Target: band gap of Sc2AlGaO6 (P-6m2) equal to 4.92 eV (tolerance 0.01 eV). Varied: strain along [0001] under uniaxial stress. Method: HSE06, VASP. Crystal structures were relaxed with PBEsol before these calculations. Runs exist for -1.6, -0.8, 0, +0.8 and +1.6 % only. Other settings are not covered.

Run 1: 0 %, result 5.01 eV. Since the result exceeds the target and one run cannot show the trend, +1.6 % is tried next. Result: 4.92 eV. That lies within the tolerance, so no further runs are made.